# Screening crystals that contain aluminium for a specified density

To find which of 13 crystals that contain aluminium reaches a density of 5.26 g/cm³ within 0.10 g/cm³, the density is calculated for one candidate after another with PET-MAD-S 1.6+D3(BJ) in UPET 0.3.1. Each candidate's mean atomic mass is available in advance, as listed here.

| candidate | mean atomic mass (u) |
|---|---|
| Al2GaInN4 (Cm) | 37 |
| Al3SbAsP (Imm2) | 51 |
| AlGa3TlN5 (R3m) | 51 |
| Al5AsN4 (I-4) | 27 |
| ScAlO3 (R3) | 24 |
| AlCuTe2 (P3m1) | 86 |
| Al2GaIn2P5 (R3m) | 51 |
| BeAl2P2S (P-6m2) | 26 |
| LiZrAlPd (F-43m) | 58 |
| ScAlN2 (Pna2_1) | 25 |
| Sc3Al2GaN6 (Cm) | 29 |
| Al2CdGeO6 (R3) | 33 |
| AlIn2As3 (P3m1) | 80 |

Among crystals that contain aluminium, a higher mean atomic mass mostly goes with a higher density, according to earlier results. The search uses this. The first candidate is LiZrAlPd, with a calculated density of 6.15 g/cm³. The value is above the target, so Al2GaInN4 comes next. Its mean atomic mass, 37 u, is lower, and its result is 5.20 g/cm³. This is the crystal sought, and the search ends.